The aim is to find, among 12 crystals of space group Pn-3m, one with a volume per atom of 22.0 Å³, within a tolerance of 0.9 Å³. The calculations use PBE in VASP and are done one candidate at a time. Each candidate's mean atomic mass is known in advance and appears in the table below.

```
candidate   mean atomic mass (u)
Cd3Bi2                     151.0
Zr2HO3                      38.6
Zn3Bi2                     122.8
MnGa2Ni3W2                  92.3
V2CrGa2Co3                  58.8
Mg3P2                       27.0
CrGa2Co3W2                  92.0
Ag2O                        77.2
V2MnGa2Ni3                  59.0
Hg3Bi2                     203.9
Mg3Sb2                      63.3
Ni2Hg3Sb3                  135.6
```

Earlier results for crystals of space group Pn-3m show that those with a higher mean atomic mass mostly have a larger volume per atom. This guides the choice of the next candidate.

For the first candidate, Cd3Bi2, the volume per atom comes out as 35.0 Å³.

The value is too high, which points to a lower mean atomic mass. The next choice, Ag2O at 77.2 u, yields 18.5 Å³.

A straight line through the two latest results meets the target at a mean atomic mass of about 92.9 u, so the next candidate is MnGa2Ni3W2, at 92.3 u. It yields 12.9 Å³.

MnGa2Ni3W2 moves the result away from the target, against what its mean atomic mass would suggest. The search continues with this in mind. Since the value falls short of the target, Ni2Hg3Sb3 was taken next because of its higher mean atomic mass of 135.6 u. The result is 21.6 Å³.

The search therefore ends with this crystal.